At which pressure does the lattice parameter a of Si2GeSn (P3m1) come to 4.080 Å, within 0.004 Å? Calculations with PBE in CP2K 2026.2 are used to answer this. Results can be obtained for 0, 1, 2 and 4 GPa, and for no setting in between or beyond.

The first run, at 0 GPa, gives 4.123 Å. The next run uses 1 GPa and gives 4.101 Å. It was chosen because the value so far is too high and pressure usually shortens the lattice parameters. The linear estimate from the last two runs is about 2.0 GPa. The closest setting that can be run is 2 GPa, and it gives 4.079 Å. This meets the target within the tolerance. The search ends after three runs.